The question is at which pressure the lattice parameter a of ZrHf7Si8 (Pmmm) reaches 3.832 Å, within 0.003 Å. Calculations with PBEsol in VASP 6.6.1 answer it. Runs are available only at the following settings: 0, 4, 8 and 16 GPa.

Run one is at 0 GPa. It gives 3.856 Å. The result up to now is too high. The relevant fact is that pressure usually shortens the lattice parameters. This points toward 4 GPa. At 4 GPa the value is 3.831 Å.

This lies within the tolerance, and the search ends. Interpolation between the runs puts exactly 3.832 Å at about 3.84 GPa.